Calculations with PET-OMAD-S in UPET were made, one candidate at a time, to find which of 10 crystals of space group Immm reached a maximum zone-centre phonon frequency without LO shift of 641 cm⁻¹, within 20 cm⁻¹. The search made use of the mean atomic mass, known for every candidate, as listed in the following table.

```
candidate   mean atomic mass (u)
InBi2N3                       96
TiNb2C3                       45
WMo3Si8                       58
YSc4N5                        34
GaIn3Te3Se                   109
Sc3Al2N5                      26
Pb5SeS4                      124
NbV3SiC3                      39
ZrV4N5                        37
NbPt2                        161
```

In selecting candidates, I relied on the trend found earlier for crystals of space group Immm: those with a higher mean atomic mass mostly showed a lower maximum zone-centre phonon frequency without LO shift.

First, InBi2N3 was calculated, with a result of 382 cm⁻¹. The value fell short of the target, and NbV3SiC3, whose mean atomic mass of 39 u was lower, was calculated next. It gave 680 cm⁻¹. A linear estimate from the last two results put the target near a mean atomic mass of 46 u. The closest remaining candidate was TiNb2C3 (45 u), which gave 631 cm⁻¹. This crystal met the target within the tolerance, which concluded the search after three runs.